### YGa2 (P6/mmm): pressure needed for a given c-axis Drude plasma energy

YGa2 (P6/mmm), c-axis Drude plasma energy. Want 4.291 eV, within 0.008 eV. Will scan pressure. r2SCAN calculations in VASP. We can compute at 0, 1, 2 and 4 GPa and at no other settings.

Started at 1 GPa. Result: 4.253 eV. Too low. One run does not show which way to go. Second run at 0 GPa: 4.214 eV.

By a straight line through the last two points, the target lies at about 2.0 GPa. The run at 2 GPa, the closest setting available, gives 4.293 eV. This is within the tolerance of the target. The search ends.